Searching among crystals of space group R-3m for a crystal with a prescribed effective electron mass

We search 10 crystals of space group R-3m for a crystal with an effective electron mass of 0.488 mₑ, accepting deviations up to 0.030 mₑ. Each candidate is calculated separately with optB88-vdW in CP2K 2026.2.

Values of the band gap from earlier calculations are available for all candidates and are listed below.

```
candidate  band gap (eV)
HfGeN2              0.55
CaCN2               3.52
ZrNCl               1.72
PbBi2Te4            0.54
SrCN2               3.05
As2Te2Se            0.44
MgCN2               3.74
LiAlS2              2.57
NaInSe2             0.86
Sr2PCl              1.47
```

For crystals of space group R-3m, earlier results indicate that a larger band gap mostly comes with a larger effective electron mass, so the next candidate is picked accordingly. As the first candidate we take SrCN2. Its effective electron mass comes out at 0.591 mₑ. The result is above the target, so we continue with LiAlS2, a candidate with a smaller band gap (2.57 eV), and obtain 0.505 mₑ. This lies within the tolerance around the target of 0.488 mₑ, so this crystal is the one sought, found after two runs.